## Adjusting the density of states near the Fermi level of Ti (hcp) by thickness of a film with (0001) faces

The thickness of a film with (0001) faces is varied until the density of states near the Fermi level of Ti (hcp) equals 1.254 states/eV per atom to within 0.020 states/eV per atom. Each run is a calculation with PBE in GPAW. All calculations were performed on structures that had been relaxed beforehand with LDA. The set of admissible settings is restricted to 6.8, 11.3, 15.8 and 20.4 Å.

A first calculation is carried out at 6.8 Å. It gives 1.972 states/eV per atom. At the extreme setting used first, the computed value is too high. The remaining settings lie on a single side, and 15.8 Å is taken next. It gives 1.308 states/eV per atom. The change was in the correct direction but insufficient. Continuing to 20.4 Å gives 1.257 states/eV per atom. The result matches the target within the tolerance, and the workflow stops after three runs.